Finding the biaxial strain in the (0001) plane that gives SrCeO3 (P3m1) a chosen mean nearest-neighbour distance

We want to find the biaxial strain in the (0001) plane at which the mean nearest-neighbour distance of SrCeO3 (P3m1) reaches 2.2754 Å, within 0.0009 Å. To answer this, we run r2SCAN calculations in the unnamed code. For this question, results are available only for -4.5, -3, -1.5 and 0 %.

At 0 %, the first calculation yields 2.2928 Å.

The result is too high. Physics helps with the next choice here: stretching a crystal usually moves its atoms apart. Following this, we move to -1.5 %, which gives 2.2862 Å.

If we draw a straight line through the last two results, it meets the target near -4.0 %. We therefore run at -4.5 %, the closest available setting, and obtain 2.2754 Å.

This is within the tolerance, so the search ends here.